## Searching crystals that contain bismuth for a wanted band gap

Among 13 crystals that contain bismuth, the one with a band gap of 1.146 eV is to be found, to within 0.100 eV. The candidates are calculated one at a time in Quantum ESPRESSO with PBE. For each candidate, the volume per atom has been calculated before. The values are as follows.

```json
[
  {"candidate": "TlBiTeSe (C2/m)", "volume per atom (Å³)": 33.2},
  {"candidate": "CuBiF4 (R-3m)", "volume per atom (Å³)": 14.8},
  {"candidate": "NaZr2BiO6 (P4mm)", "volume per atom (Å³)": 14.8},
  {"candidate": "Y2BiSbO7 (Imma)", "volume per atom (Å³)": 14.2},
  {"candidate": "NaLi2Bi3S6 (C2/m)", "volume per atom (Å³)": 22.7},
  {"candidate": "GaIn2BiS6 (R3)", "volume per atom (Å³)": 23.1},
  {"candidate": "Ge2BiSbTe5 (Cm)", "volume per atom (Å³)": 33.4},
  {"candidate": "NaBiO2 (P6_3/mmc)", "volume per atom (Å³)": 19.5},
  {"candidate": "LuV2BiO8 (I-4)", "volume per atom (Å³)": 12.2},
  {"candidate": "Hg2Bi (cubic Laves)", "volume per atom (Å³)": 27.3},
  {"candidate": "CuBiF4 (Cmmm)", "volume per atom (Å³)": 16.1},
  {"candidate": "BiSb (zinc blende)", "volume per atom (Å³)": 45.3},
  {"candidate": "CuBiSe2 (R3m)", "volume per atom (Å³)": 27.6}
]
```

For crystals that contain bismuth, the volume per atom and the band gap have mostly moved in opposite directions in earlier results: a larger volume per atom went with a smaller band gap. The next candidate is chosen on this basis.

To begin with, the band gap of LuV2BiO8 is calculated. It is 2.418 eV. This result is too high, so a crystal with a larger volume per atom is chosen next: GaIn2BiS6, whose volume per atom is 23.1 Å³. It gives 1.109 eV. The crystal that was sought has thus been found.